Search over 14 crystals that contain molybdenum for a formation energy of −0.23 eV/atom within 0.04 eV/atom. Method: PBE in GPAW, one candidate per run.

From earlier calculations, the candidates have the following mean nearest-neighbour distances.

| candidate | structure | mean nearest-neighbour distance (Å) |
|---|---|---|
| ReMo3Sb2S4 | Pm | 2.4516 |
| CoRu3Mo2 | Cm | 2.6303 |
| NbMoS3 | P2_1/m | 2.4280 |
| TiAlMo | P3m1 | 2.7934 |
| TaCo2Mo | Cmmm | 2.6575 |
| AlMo6Ge | Pm-3 | 2.5531 |
| TaMo3 | Cmmm | 2.7287 |
| Ni4Mo | I4/m | 2.5368 |
| LaMgTlMoO6 | F-43m | 2.1243 |
| TaAlWMo | F-43m | 2.7632 |
| ZrVMo2Si4 | Pmm2 | 2.5621 |
| AlMo6Si | Pm-3 | 2.5262 |
| W3Mo | P2/m | 2.7469 |
| WMoSi2Ge2 | Amm2 | 2.6482 |

Among crystals that contain molybdenum, a larger mean nearest-neighbour distance has mostly gone with a higher formation energy in earlier results, and the choice follows this.

ZrVMo2Si4 comes first and yields −0.28 eV/atom.

The result is too low. WMoSi2Ge2, with the larger mean nearest-neighbour distance of 2.6482 Å, follows and gives −0.20 eV/atom.

So this crystal is the one sought.